From 10 crystals that contain tellurium, find one with an effective electron mass of 0.580 mₑ, to within 0.020 mₑ. Candidates are calculated singly with r2SCAN in the unnamed plane-wave code. From earlier calculations, the candidates have the minimum direct gaps shown in the table.

\begin{tabular}{lrr}
\hline
candidate & structure & minimum direct gap (eV) \\
\hline
Cd6Te3SeS2 & P31m & 0.5 \\
Cs2TeCl6 & Fm-3m & 3.1 \\
Mg2PbTe2Se & Cm & 1.8 \\
Cd4HgTe4Se & R3m & 0.4 \\
Zn4TeSe3 & P3m1 & 1.0 \\
AgHgAsTe3 & Cc & 1.1 \\
Mg2Cd3Te3Se2 & Cm & 1.6 \\
LaBiTeO2 & I4mm & 1.5 \\
Mg2Cd2TeS3 & R3m & 0.8 \\
MgZnCd4Te6 & Cm & 1.4 \\
\hline
\end{tabular}

Guide for the choice: in earlier results for crystals that contain tellurium, the effective electron mass is mostly larger where the minimum direct gap is larger. For Mg2Cd2TeS3, the first candidate, the calculation gives 0.192 mₑ. Since the value is too low, the search moves to a larger minimum direct gap. The choice is Mg2PbTe2Se (1.8 eV), which gives 0.587 mₑ. Match found. The search is complete after two runs.